TiAg (P4/nmm): vary biaxial strain in the (001) plane until the basal-plane product of resistivity and mean free path is 15.55 ×10⁻¹⁶ Ω m² (tolerance 0.06 ×10⁻¹⁶ Ω m²). Calculated with PBEsol using VASP 6.6.1. Runs are available only at -1.5, 0, +1.5 and +3 %.

At +3 %: 16.78 ×10⁻¹⁶ Ω m². Result of the first run is above the target. That run already sat at the limit of the range, so the search can only move one way. +1.5 % gives 16.75 ×10⁻¹⁶ Ω m². Continue further, to -1.5 %: 15.57 ×10⁻¹⁶ Ω m². The result is close enough to 15.55 ×10⁻¹⁶ Ω m². Search ends.